Volume per atom of Mg3Si2GeP6 (P31m) as a function of share of Mg replaced by Zn

Sought here is the share of Mg replaced by Zn at which Mg3Si2GeP6 (P31m) attains a volume per atom of 20.8 Å³, within 0.1 Å³, as calculated with PBEsol in VASP 6.6.1. Only the following settings are available for the runs: 0, 33.3, 66.7 and 100 %.

With the first setting, 66.7 %, the value is 20.0 Å³.

This is below the target, and one run does not show which way to go, so a second run is made at 100 %. It gives 19.2 Å³.

According to a straight line through the last two runs, about 33 % should meet the target. The run at 33.3 %, the closest setting, gives 20.8 Å³.

With this, the search is complete after three runs.